### Finding the biaxial strain in the (0001) plane at which V2Se3S (P3m1) reaches a wanted in-plane stress

For V2Se3S (P3m1), we ask which biaxial strain in the (0001) plane gives an in-plane stress of -2.8 GPa, with a tolerance of 0.4 GPa, and answer it with PBE+D3(BJ) runs in VASP 6.6.1. Runs can be performed at -2, -1, +1 and +2 %, but not at any intermediate setting.

The first calculation, at +2 %, yields 3.5 GPa. Because more stretching needs more tensile stress, a value that is too high points toward +1 %. That run gives 1.8 GPa. Fitting a straight line to the last two runs gives about -1.7 %. Running at -2 %, the nearest setting, yields -3.9 GPa. The last two runs suggest, on a straight line, a setting of about -1.4 %. We use -1 % and get -1.9 GPa. We close the search with -1 % as the best setting, at -1.9 GPa, though it is outside the tolerance. The target of -2.8 GPa lies between the results for the neighbours -2 % and -1 %, and a straight line between them meets it at about -1.4 %.